At which pressure does the mean nearest-neighbour distance of NiRuSi4 (R-3m) reach 2.3319 Å, within 0.0020 Å? You answer this with PBEsol calculations in VASP. You can run the calculation only at 0, 2, 4 and 8 GPa.

The search begins at 0 GPa, which gives 2.3515 Å.

So far the result is too high. We know that pressure usually brings the atoms closer together. This tells us which side to search, and the next run uses 4 GPa, which gives 2.3321 Å.

The value is within the tolerance, and the search ends after two runs.